The question is which of 10 crystals that contain tin has a Young's modulus of 273.0 GPa, within 9.0 GPa. The Young's modulus is calculated for one candidate at a time with PBE in GPAW 26.7.0. The following table gives, for each candidate, the mean nearest-neighbour distance taken from earlier calculations.

| candidate | structure | mean nearest-neighbour distance (Å) |
|---|---|---|
| Cs2SnF6 | P-3m1 | 2.278 |
| Ba2TiSnO6 | Fm-3m | 2.191 |
| ZnSnAsP | Pmm2 | 2.466 |
| ZnSnAsP | Cc | 2.460 |
| SiGeSn2 | P3m1 | 2.613 |
| Cs2SnI6 | Fm-3m | 3.210 |
| Cd2SnO4 | Pbam | 2.152 |
| SiSnC2 | P6_3mc | 1.963 |
| Si5Sn | P31m | 2.402 |
| LiMgSn | half-Heusler | 2.785 |

Earlier results show a trend for crystals that contain tin: those with a larger mean nearest-neighbour distance mostly have a lower Young's modulus. Candidates are chosen with this in mind.

Beginning with Si5Sn, the calculation yields a Young's modulus of 125.6 GPa.

Because the result lies below the target, the choice falls on a crystal with a smaller mean nearest-neighbour distance, namely SiSnC2 (1.963 Å). The calculated value is 276.6 GPa.

With this result inside the tolerance, the search identifies this crystal as the one sought.